The task is to find, among 11 crystals of space group R-3m, a crystal with a minimum direct gap of 3.2 eV to within 0.2 eV. Each candidate is calculated in turn with r2SCAN in VASP. The crystal structures used here had been relaxed beforehand with a different method, PBE.

Each candidate's mean atomic mass, already known, appears in the table below.

```
candidate  mean atomic mass (u)
NaYF4                     31.31
HfSnO4                    60.20
Pb5SeS4                  124.32
NaYO2                     35.97
Pb5Se3S2                 133.70
Mg2Zn3O5                  32.47
BaMgC2O6                  28.17
NaYSe2                    67.46
GaAl3N4                   25.84
CsRbF2                    64.09
NaYS2                     44.00
```

Among crystals of space group R-3m, a higher mean atomic mass has mostly gone with a smaller minimum direct gap in earlier results, which helped direct the search.

For the first candidate, NaYF4, the calculation gives 7.5 eV. With the result too high, the search moves to Pb5SeS4, whose mean atomic mass of 124.32 u is higher, and obtains 0.7 eV. The result is below the target, so CsRbF2, with a lower mean atomic mass of 64.09 u, is calculated next and gives 6.2 eV. This is too high, so a crystal with a higher mean atomic mass comes next: NaYSe2, whose mean atomic mass is 67.46 u. It gives 3.2 eV. This is the crystal that was sought, and the search ends here.